Sought: a crystal among 10 crystals of space group Imm2 whose Young's modulus is 72.2 GPa, within 9.0 GPa. The Young's modulus is obtained with SevenNet-0 in SevenNet, for one candidate at a time. The volume per atom of each candidate, known from earlier calculations, is listed in the following table.

```
candidate   volume per atom (Å³)
ZnCd2TeSe2                  29.8
GaIn4Sb4As                  33.7
Al3SbAsP                    24.3
Ta3AsP2                     16.6
Ga5Sb4As                    28.7
Cd2HgSe3                    30.3
HfAu7Pt                     18.0
Mg2Zn3O5                    12.4
ZrTiCrN3                    10.4
TaMoN2                      10.8
```

For crystals of space group Imm2, earlier results indicate that the Young's modulus mostly falls as the volume per atom rises. Candidates were therefore chosen on this basis.

The calculation for the first candidate, ZnCd2TeSe2, yields 35.9 GPa. The last value lies below the target. Moving to a smaller volume per atom, Al3SbAsP (24.3 Å³) is calculated, and 70.9 GPa is obtained. The target of 72.2 GPa is matched within the tolerance by this crystal, and the search was closed after two runs.